The question is which of 10 crystals that contain oxygen has an effective electron mass of 0.31 mₑ, within 0.03 mₑ. The effective electron mass was calculated for one candidate at a time, with PBEsol+U in VASP 6.6.1. The crystal structures had been relaxed with PBE before these calculations. For each candidate, the band gap from earlier calculations is as follows.

```
candidate           band gap (eV)
GaBO3 (R-3c)                 3.74
SiGeO4 (C2)                  4.26
HfSiO4 (C2)                  4.83
BaZr2PbO6 (Amm2)             3.35
BaSn2PbO6 (Amm2)             0.63
FeBO3 (R-3c)                 1.33
MgCdCo4O8 (F-43m)            2.31
MgZn4CdO6 (Cm)               0.92
TiSnPb2O6 (P4/mmm)           2.01
Mg2HfTiO6 (P4/mmm)           0.53
```

Earlier results for crystals that contain oxygen show that those with a larger band gap mostly also have a larger effective electron mass, and this is used to guide the choice of candidates.

Starting with HfSiO4, the result is 0.65 mₑ. That is too high, so the next candidate should have a smaller band gap: BaZr2PbO6, at 3.35 eV. It gave 0.64 mₑ. The value is too high. Moving to a smaller band gap, the next candidate was TiSnPb2O6, with 2.01 eV, and it gave 0.30 mₑ. The result agrees with 0.31 mₑ, which identifies this crystal as the one sought.